We seek, among 9 crystals of space group Pm-3m, one with a linear thermal expansion coefficient at 300 K of 25.3 ×10⁻⁶/K (tolerance 0.7 ×10⁻⁶/K). Candidates are calculated one by one with PBEsol in VASP 6.6.1. Earlier calculations give the bulk modulus of each candidate, listed below.

```json
[
  {"candidate": "CoNi3Si8", "bulk modulus (GPa)": 165.52},
  {"candidate": "CsRb3Cl4", "bulk modulus (GPa)": 16.01},
  {"candidate": "Na8SeS3", "bulk modulus (GPa)": 28.89},
  {"candidate": "Li8Te3S", "bulk modulus (GPa)": 30.30},
  {"candidate": "Mg8SiSn3", "bulk modulus (GPa)": 46.32},
  {"candidate": "Ni3IrSi8", "bulk modulus (GPa)": 174.95},
  {"candidate": "Sr3CaF8", "bulk modulus (GPa)": 76.44},
  {"candidate": "LaRh3B", "bulk modulus (GPa)": 186.45},
  {"candidate": "Ti3GaN4", "bulk modulus (GPa)": 267.38}
]
```

Earlier results suggest that, for crystals of space group Pm-3m, a higher bulk modulus usually comes with a smaller linear thermal expansion coefficient at 300 K, so we choose accordingly.

The calculation for Ni3IrSi8, taken first, gives 8.4 ×10⁻⁶/K.

Below target, so the next candidate has a lower bulk modulus. This is Li8Te3S, at 30.30 GPa, giving 25.1 ×10⁻⁶/K.

This is the crystal we were looking for, so the search ends here.